Target volume per atom within crystals of space group Cm

The target is a volume per atom of 28.152 Å³, within 0.600 Å³. The candidates are 12 crystals of space group Cm. One candidate at a time is calculated with RPBE in SIESTA.

The mean atomic mass of each candidate is already known. The table lists it.

```
candidate    mean atomic mass (u)
SiSn                         73.4
Hf2TiSnO8                    54.3
AlIn3N4                      53.4
Y2HfSiO7                     45.1
Ba3InCdSb4                  125.1
MgZnCdO3                     41.7
AlGa5Sb5N                    83.2
TaNbAl4Ni2                   62.4
AlGa5Sb5P                    84.6
ZnBe3TeSe2S                  51.3
Pd6Bi3SbSe4                 121.7
AlGa5Sb5As                   88.3
```

Among crystals of space group Cm, a higher mean atomic mass mostly goes with a larger volume per atom. This rule comes from earlier results. It is used to pick the next candidate.

The calculation for AlIn3N4 comes first. Its volume per atom is 15.063 Å³.

The value is too low. The search moves to a higher mean atomic mass. For AlGa5Sb5As, with 88.3 u, the result is 30.439 Å³.

The last two results, joined by a straight line, suggest a mean atomic mass of about 83.1 u. Among those left, AlGa5Sb5N (83.2 u) is closest, and it gives 27.866 Å³.

The crystal matches the target within the tolerance. No further candidates are needed.